The search covers 12 crystals with the rock-salt structure and seeks a mean nearest-neighbour distance of 2.3398 Å, within 0.0400 Å. Each step is one rSCAN calculation in GPAW. Known beforehand is the mean atomic mass of every candidate:

<table>
<tr><th>candidate</th><th>mean atomic mass (u)</th></tr>
<tr><td>CdS</td><td>72.2</td></tr>
<tr><td>HfC</td><td>95.3</td></tr>
<tr><td>YBi</td><td>148.9</td></tr>
<tr><td>ZrC</td><td>51.6</td></tr>
<tr><td>BaSe</td><td>108.2</td></tr>
<tr><td>GeC</td><td>42.3</td></tr>
<tr><td>CuO</td><td>39.8</td></tr>
<tr><td>CuSe</td><td>71.3</td></tr>
<tr><td>CuTe</td><td>95.6</td></tr>
<tr><td>SiC</td><td>20.0</td></tr>
<tr><td>SrSe</td><td>83.3</td></tr>
<tr><td>CuS</td><td>47.8</td></tr>
</table>

Earlier results for crystals with the rock-salt structure show that those with a higher mean atomic mass mostly have a larger mean nearest-neighbour distance. This guides the choice.

Starting with BaSe, the calculation gives 3.3297 Å.

The result is above the target. A lower mean atomic mass is needed, so SiC (20.0 u) comes next and gives 2.0139 Å.

By a straight line through the last two points, the target lies near a mean atomic mass of 41.8 u. GeC, with 42.3 u, comes closest and gives 2.1639 Å.

A straight line through the last two results puts the target at a mean atomic mass of about 68.5 u. Of those left, CuSe (71.3 u) is nearest and gives 2.5548 Å.

Drawing a straight line through the last two results gives a mean atomic mass of about 55.3 u. The closest remaining crystal is ZrC, at 51.6 u, with 2.3495 Å.

This crystal meets the target 2.3398 Å, and the search ends.